Finding the strain along [100] under uniaxial stress that gives MgCuPCl (Pmm2) its target Fermi velocity

This memo tracks a search: for MgCuPCl (Pmm2), what strain along [100] under uniaxial stress brings the Fermi velocity to 4.741 ×10⁵ m/s within 0.009 ×10⁵ m/s? Each run uses PBE in VASP. For this study, runs are limited to -1.5, -0.75, 0, +0.75 and +1.5 %, with nothing in between.

Starting point: 0 %, which gives 4.696 ×10⁵ m/s. This falls short of the target, but from one run the direction is unclear. A run at −1.5 % gives 4.778 ×10⁵ m/s. A straight line through the last two runs reaches the target at about −0.82 %. The nearest available setting is −0.75 %, which gives 4.739 ×10⁵ m/s. That is inside the tolerance, so the search stops here after three runs.